# Which of the crystals of three elements has the wanted effective electron mass?

The task is to find which of 14 crystals of three elements has an effective electron mass of 0.27 mₑ, within 0.02 mₑ. For this, the effective electron mass of one candidate after another is calculated with MS2, using VASP. Earlier calculations have provided the minimum direct gap of all candidates. They are collected in the following table.

| candidate | structure | minimum direct gap (eV) |
|---|---|---|
| ZnSiN2 | R3m | 0.890 |
| HfGeO4 | I-4m2 | 3.612 |
| AlB2N3 | I-4m2 | 4.022 |
| CsYS2 | R-3m | 3.075 |
| MgHfO3 | P4mm | 2.689 |
| MgZrO3 | P4mm | 2.954 |
| Tl2SnCl6 | Fm-3m | 3.070 |
| In4SbP3 | P-43m | 0.331 |
| CsBiS2 | R-3m | 1.897 |
| ZnCdTe2 | P-4m2 | 1.167 |
| YAlO3 | cubic perovskite | 3.838 |
| Cs2PtGe2 | P-3m1 | 0.353 |
| ScInN2 | P4/mmm | 1.030 |
| SrAs2O6 | P-31m | 4.215 |

In earlier results for crystals of three elements, crystals with a larger minimum direct gap mostly showed a larger effective electron mass. Candidates are therefore picked with this trend in mind.

The search is started with ScInN2. Its effective electron mass comes out as 0.11 mₑ. This result is too low, so a crystal with a larger minimum direct gap is chosen next: MgHfO3, whose minimum direct gap is 2.689 eV. It gives 0.40 mₑ. A linear estimate from the last two results gives a minimum direct gap of about 1.945 eV for the target. Among those left, CsBiS2 is nearest with 1.897 eV. It gives 0.26 mₑ. This crystal is therefore the one that was looked for, and the search is complete.